**Locating a crystal of specified band gap among crystals of two elements**

Candidates are drawn from 15 crystals of two elements, and for each in turn the band gap is calculated with TASK in VASP. The aim is a value of 3.58 eV, within 0.10 eV. The crystal structures had previously been relaxed with r2SCAN+D3(BJ). The candidates and their known mean atomic masses are listed here.

```
candidate	structure	mean atomic mass (u)
WS2	R3m	83
NiO2	CdI2 type	30
TaS2	P6_3/mmc	82
GeO2	CdI2 type	35
SnS2	P6_3/mmc	61
As4S3	R-3m	57
RuO4	C2/c	33
H4C5	P2_1/c	7
Hf3Te2	I4/mmm	158
NbS2	Cmcm	52
As4Te3	R-3m	97
HC2	P2_1/c	8
SnS2	P6_3mc	61
TaO2	CdI2 type	71
HfS2	Pa-3	81
```

Among crystals of two elements, a higher mean atomic mass has mostly gone with a smaller band gap in earlier results, and the choice is guided by this.

Starting with SnS2 (P6_3/mmc), one obtains 0.84 eV. The result falls short of the target. The next candidate is therefore H4C5, whose mean atomic mass is lower at 7 u, and it yields 3.62 eV. The result falls within the tolerance of the target, so this is the crystal being sought.